# Matching a target minimum direct gap within a set of crystals with the rock-salt structure

Among 8 crystals with the rock-salt structure, one with a minimum direct gap of 4.1 eV, within 0.2 eV, is to be found. Candidates are calculated one at a time with PBE0@PBE in GPAW. Structures were relaxed beforehand with PBE, not with the method used here.

Listed below is the mean atomic mass of each candidate, known beforehand.

| candidate | mean atomic mass (u) |
|---|---|
| CdS | 72.23 |
| KF | 29.05 |
| LiCl | 21.20 |
| NaCl | 29.22 |
| TlI | 165.64 |
| RbBr | 82.69 |
| SrTe | 107.61 |
| KCl | 37.27 |

The choice was guided by earlier results for crystals with the rock-salt structure: where the mean atomic mass is higher, the minimum direct gap is mostly smaller.

1. LiCl is calculated first. Its minimum direct gap comes out as 8.3 eV.
2. Above target, so the next candidate has a higher mean atomic mass: SrTe at 107.61 u, giving 4.0 eV.

This crystal is the one sought, and the search ends.